The question is at which biaxial strain in the (100) plane the density of states near the Fermi level of Fe3Ni3Si2 (Pmmm) reaches 0.685 states/eV per atom, within 0.005 states/eV per atom. I answered it with LDA calculations in SIESTA. For the structures I used PBE relaxations done in advance, with a different method from the one used here. Runs are only possible at -2, -1, 0, +1 and +2 %, so I'll stick to those.

First I tried 0 %. That gives 0.701 states/eV per atom. This is above the target, but one run isn't enough to know where to go, so the second run was at +1 %, giving 0.684 states/eV per atom. This is close enough to 0.685 states/eV per atom, so no further runs were needed. An interpolation between the runs puts the exact value of 0.685 states/eV per atom at about +0.94 %.